To find which of 12 crystals that contain zinc reaches a mean nearest-neighbour distance of 1.9725 Å within 0.0300 Å, the candidates are calculated one after another with VASP 6.6.1 at the AM05 level. Listed below is the known mean atomic mass of each candidate crystal.

\begin{tabular}{lr}
\hline
candidate & mean atomic mass (u) \\
\hline
Ti2ZnPd (P4/mmm) & 67 \\
MgZnSe2 (Imma) & 62 \\
Mn2ZnNi (P4/mmm) & 58 \\
MgZn3O4 (P3m1) & 36 \\
ZnSe (zinc blende) & 72 \\
YZn (CsCl type) & 77 \\
ZnNi (P4/mmm) & 62 \\
ZnO (P4\_2/mmc) & 41 \\
CaZnPI (R3m) & 66 \\
ZnPt3 (Cu3Au type) & 163 \\
ZnAgSbO4 (I-4) & 51 \\
ZnGa2Ni (P-3m1) & 66 \\
\hline
\end{tabular}

Among crystals that contain zinc, earlier results indicate that a higher mean atomic mass mostly goes together with a larger mean nearest-neighbour distance, which served as a guide in selecting the next candidate.

The search starts with ZnNi, for which the calculation gives 2.4799 Å. Too high a result leads next to MgZn3O4, whose mean atomic mass of 36 u is lower, and the calculation gives 1.9767 Å. At 1.9767 Å, MgZn3O4 meets the target, completing the search in two runs.